Objective: find the pressure at which the lattice parameter c of MgZn4CuO6 (P3m1) reaches 15.446 Å, within 0.020 Å. Method: CHGNet 0.3.0 calculations in the chgnet package. Runs are available only at the following settings: 0, 2, 4 and 8 GPa.

Starting at 2 GPa, the calculation gives 15.530 Å. Value so far: too high. Known behaviour: pressure usually shortens the lattice parameters. Next setting: 8 GPa, result 15.184 Å. By a linear estimate, the target lies at about 3.5 GPa. Running at the nearest available setting, 4 GPa, gives 15.436 Å. This satisfies the tolerance, so no further runs are needed. Total: three runs.